Using biaxial strain in the (001) plane to adjust the in-plane stress of ZrO2 (P4_2/nmc)

Calculations with PBE in the unnamed code are used to answer one question: at which biaxial strain in the (001) plane does ZrO2 (P4_2/nmc) reach an in-plane stress of 6.7 GPa, within 2.0 GPa? The choice is restricted. Runs are possible at -3, -1.5, +1.5 and +3 %, and not at values in between.

The first run, at −3 %, gives −17.2 GPa.

Here the result is too low. Since more stretching needs more tensile stress, we can tell where to look rather than guess. The next run uses −1.5 %, and it yields −8.2 GPa.

Drawing a straight line through the last two results, we expect the target near +1.0 %. We run at +1.5 %, the closest setting available, and obtain 7.5 GPa.

That value is near enough to the target, so we stop after three runs.